Among 12 crystals that contain magnesium, we are looking for one whose elastic constant C44 is 42.97 GPa, to within 2.00 GPa. Each candidate is calculated in turn with PBE in GPAW. The table below gives the volume per atom for each candidate, taken from earlier calculations.

```
candidate	structure	volume per atom (Å³)
MgZn2CdS4	P3m1	22.27
MgCd2Ag	Heusler	20.03
MgGeN2	P3m1	12.35
MgCdTe2	R3m	35.10
MgHgTeSe	R3m	32.29
MgO	zinc blende	12.28
Mg3ZnO4	P3m1	12.27
MgAg3	Cu3Au type	18.00
MgCd3S4	P3m1	25.18
LiMgPd2	Heusler	14.90
LiMg2Hg	Heusler	19.60
MgSi3	P-6m2	16.59
```

When choosing among crystals that contain magnesium, it helps that a larger volume per atom has mostly gone with a lower elastic constant C44 in earlier results for such crystals. We let this guide the search.

Starting with MgSi3, we find an elastic constant C44 of 21.75 GPa.

The value lies below the target, so we turn to Mg3ZnO4, whose volume per atom of 12.27 Å³ is smaller. It comes out at 42.29 GPa.

This is the crystal we were looking for.